## Finding the pressure that gives Pt2Si (I4/mmm) a chosen lattice parameter c

My aim was to find the pressure for which the lattice parameter c of Pt2Si (I4/mmm) comes to 5.8689 Å with an accuracy of 0.0050 Å. I did this with PBEsol in the unnamed plane-wave code. Only 0, 2, 4, 6 and 8 GPa could be used as settings in my runs.

I started at 0 GPa and got 5.9395 Å.

The value so far was too high. Since pressure usually shortens the lattice parameters, I moved to 4 GPa, which gave 5.8920 Å.

The straight line through the two most recent points meets the target at about 5.9 GPa, so I chose 6 GPa as the nearest possible setting. This gave 5.8692 Å.

That is close enough to the target of 5.8689 Å, and the search ended after three runs.

I have collected every run in the following table, keeping the order in which they were done.

```
pressure (GPa)   c (Å)
0               5.9395
4               5.8920
6               5.8692
```